Goal: a formation energy of -2.67 eV/atom, within 0.10 eV/atom, among 10 crystals that contain barium. Candidates are calculated singly with MACE-MPA-0 in MACE 0.3.16.

Table: mean nearest-neighbour distance for each candidate, taken from earlier calculations.

```
candidate	mean nearest-neighbour distance (Å)
BaSrTaSnO6 (P4mm)	2.192
BaSrTi2O6 (Pmm2)	2.081
BaAl4 (I4/mmm)	2.875
BaNi2AsP (I4mm)	2.489
Ba3SrTa2In2O12 (I4mm)	2.195
BaSn3Pb2O9 (P4/mmm)	2.237
BaSrCa2Sb2O (I4mm)	2.839
Ba3Zr2S7 (I4/mmm)	2.706
Ba4Hf5PbO15 (P4/mmm)	2.268
BaSrGe2O6 (Fm-3m)	2.122
```

Earlier results for crystals that contain barium show that those with a larger mean nearest-neighbour distance mostly have a higher formation energy. This guides the choice of the next candidate. We start with BaNi2AsP and obtain -0.73 eV/atom. Above the target: the next choice is BaSrTi2O6, with a smaller mean nearest-neighbour distance of 2.081 Å, giving -3.26 eV/atom. Linear estimate for the mean nearest-neighbour distance: about 2.176 Å. The nearest remaining candidate, BaSrTaSnO6 at 2.192 Å, gives -2.70 eV/atom. That meets the tolerance. The search ends here after three runs.